## Which of the crystals of space group P4/mmm meets a target density

To find a density of 7.514 g/cm³, within 0.300 g/cm³, among 8 crystals of space group P4/mmm, we evaluate the candidates one at a time with PET-OMat-S in UPET.

The table below lists the mean atomic mass of each candidate, which is already known.

| candidate | mean atomic mass (u) |
|---|---|
| Zr2TiWN4 | 59 |
| HfTiCN | 63 |
| ZnCdPt2 | 142 |
| K2NbVO6 | 32 |
| Ce3HfO8 | 61 |
| VW2MoSi8 | 62 |
| NiAu | 128 |
| Mn6Cd2CN | 58 |

For crystals of space group P4/mmm, earlier results link a higher mean atomic mass to a higher density in most cases, and the search relies on this link.

The search starts with ZnCdPt2, whose density comes out at 14.668 g/cm³.

The value lies above the target, and HfTiCN, with a lower mean atomic mass of 63 u, comes next. The calculation yields 9.380 g/cm³.

The linear estimate from the two latest results points to a mean atomic mass near 35 u. The closest remaining candidate is K2NbVO6, at 32 u, which yields 4.239 g/cm³.

From the last two results, a linear estimate places the target at a mean atomic mass of about 52 u. We choose Mn6Cd2CN, whose mean atomic mass of 58 u is nearest, and obtain 7.511 g/cm³.

This crystal fits the target of 7.514 g/cm³, and the search concludes after four runs in total.